The question is at which biaxial strain in the (001) plane the mean nearest-neighbour distance of YbSe (rock salt) comes to 2.927 Å, within 0.001 Å. The runs use PBE in ABINIT. The choice of setting is limited to 0, +1, +2 and +3 %.

Run 1 is at +2 %. It gives 2.924 Å.

Too low. With one run, the way to go is unclear. The second run, at +1 %, gives 2.927 Å. The target 2.927 Å is met within the tolerance. The search ends here.